The search looks among 9 crystals of three elements for one with an elastic constant C11 of 207 GPa ± 10 GPa. Candidates are calculated one by one with MACE-MPA-0 in MACE. The table below lists the mean nearest-neighbour distance of every candidate, taken from earlier calculations.

```
candidate  structure  mean nearest-neighbour distance (Å)
YSc4N5          I4/m                               2.2342
ZrCrN2          R-3m                               2.1457
Cu2PtRh        I-4m2                               2.6585
HfV2Co2       I4/mmm                               2.4360
NiIr3Si4          R3                               2.4320
Y2PCl3        P4/mmm                               2.7093
TbZn2Ga      Heusler                               2.8766
NaNbO3           R-3                               2.0154
Mg4CuO5         I4/m                               2.1111
```

Among crystals of three elements, a larger mean nearest-neighbour distance has mostly gone with a lower elastic constant C11 in earlier results, and the search uses this as a guide. The first candidate is NiIr3Si4, with an elastic constant C11 of 373 GPa. Too high. Next is TbZn2Ga, whose mean nearest-neighbour distance is larger at 2.8766 Å. Result: 71 GPa. The last two results, on a straight line, place the target near a mean nearest-neighbour distance of 2.6764 Å. We take Cu2PtRh, the closest of the rest at 2.6585 Å, and obtain 210 GPa. With this result the crystal in question is found, after three runs.